The aim is to identify one of 11 crystals of space group R3m that contain arsenic with a density of 5.42 g/cm³, accurate to 0.05 g/cm³, and PBE+D3 calculations in CP2K are carried out candidate by candidate. Listed below is the known mean atomic mass of each candidate crystal.

<table>
<tr><th>candidate</th><th>mean atomic mass (u)</th></tr>
<tr><td>In4As3P</td><td>89.4</td></tr>
<tr><td>In2AsP</td><td>83.9</td></tr>
<tr><td>In2SbAs</td><td>106.6</td></tr>
<tr><td>GaBAs2</td><td>57.6</td></tr>
<tr><td>Al2SbAs</td><td>62.7</td></tr>
<tr><td>Al3GaSb2As2</td><td>68.0</td></tr>
<tr><td>AlInSbAs</td><td>84.6</td></tr>
<tr><td>Al5In2As5P2</td><td>57.2</td></tr>
<tr><td>Ga2AsP</td><td>61.3</td></tr>
<tr><td>In4SbAsP2</td><td>89.7</td></tr>
<tr><td>CdSnAsP</td><td>84.3</td></tr>
</table>

For crystals of space group R3m that contain arsenic, earlier results show that the mean atomic mass and the density mostly rise together, with a higher mean atomic mass usually coinciding with a higher density, and the search made use of this.

The search starts with GaBAs2, for which the calculation gives 5.19 g/cm³. Since the target is undershot, the next candidate is Al2SbAs, whose mean atomic mass is higher at 62.7 u, and it returns 3.95 g/cm³. The value for Al2SbAs departs from the target rather than approaching it, a reminder that the mean atomic mass is not the only factor involved. Because the last value is too low, In2SbAs is chosen next for its higher mean atomic mass of 106.6 u, yielding 5.44 g/cm³. As this result meets the target within the tolerance, this crystal is the one being looked for, and the search was complete after three runs.